**A target band gap among crystals of four elements**

The aim is to find, among 10 crystals of four elements, one with a band gap of 4.211 eV (tolerance 0.080 eV). Each candidate is calculated in turn with PBE+rVV10L in VASP. These calculations use structures relaxed with PBEsol. Known values of the mean atomic mass for the candidates:

| candidate | mean atomic mass (u) |
|---|---|
| HfSiGeO6 (P2) | 41.7 |
| Sr2TiRuO6 (P4/mmm) | 42.0 |
| Ba2SrTi3O9 (Amm2) | 43.3 |
| Cd4TeSe2S (Pm) | 95.9 |
| MgZnCd2Te4 (P-42m) | 103.1 |
| La2YScO6 (P4/mmm) | 50.8 |
| Ca2TiGeAs4 (I-4) | 62.5 |
| BaSrTi2O6 (Fm-3m) | 41.7 |
| Zr2V2ReW (C2/m) | 109.1 |
| NiAg4PdSn2 (Pm) | 104.3 |

For crystals of four elements, earlier results mostly pair a higher mean atomic mass with a smaller band gap, and this guides the search. For MgZnCd2Te4, the first candidate, the result is 1.195 eV. Since the value is too low, we pick HfSiGeO6 with its lower mean atomic mass (41.7 u) and obtain 4.239 eV. This lies close enough to the target of 4.211 eV, which makes this crystal the answer.